**Screening of crystals that contain barium for a target density of states near the Fermi level**

A search is made among 8 crystals that contain barium for a density of states near the Fermi level of 0.257 states/eV per atom, within 0.020 states/eV per atom. One candidate at a time is calculated, with LDA in GPAW. Prior to these calculations, all structures had been relaxed with r2SCAN. The mean atomic mass of each candidate is already known and is listed below.

<table>
<tr><th>candidate</th><th>structure</th><th>mean atomic mass (u)</th></tr>
<tr><td>BaSi2</td><td>P6/mmm</td><td>64.5</td></tr>
<tr><td>BaNaP6</td><td>Cm</td><td>43.3</td></tr>
<tr><td>BaAlSi</td><td>P-6m2</td><td>64.1</td></tr>
<tr><td>Ba2ZnWS6</td><td>Fm-3m</td><td>71.6</td></tr>
<tr><td>BaZn2Ni</td><td>R3m</td><td>81.7</td></tr>
<tr><td>BaRh2As2</td><td>I4/mmm</td><td>98.6</td></tr>
<tr><td>Ba3Cu</td><td>Cmmm</td><td>118.9</td></tr>
<tr><td>Ba2TaFeO6</td><td>P4/mmm</td><td>60.7</td></tr>
</table>

Earlier results for crystals that contain barium show that those with a higher mean atomic mass mostly have a higher density of states near the Fermi level. This was used to guide the choice.

The first candidate is BaAlSi, with a density of states near the Fermi level of 0.552 states/eV per atom. The value lies above the target. A lower mean atomic mass is therefore sought, and BaNaP6, at 43.3 u, gives 0.192 states/eV per atom. Too low. Next comes Ba2TaFeO6, whose mean atomic mass is higher (60.7 u). Result: 0.250 states/eV per atom. This crystal meets the target. The search was completed in three runs.